At which strain along [0001] under uniaxial stress does the volume per atom of InAg (P3m1) reach 20.983 Å³, within 0.005 Å³? Calculations with r2SCAN in GPAW are used to find out. The accessible settings are limited to -0.8, 0, +0.8 and +1.6 %.

At +1.6 %, the starting point, the result is 21.083 Å³. The value so far is too high. Since stretching a crystal usually gives it more volume, the next setting is 0 %. It gives 21.026 Å³.

By a linear estimate from the two most recent runs, the target lies at about -1.21 %. At -0.8 %, the nearest available setting, the result is 20.982 Å³. The search ends here, after three runs. The result is within the tolerance.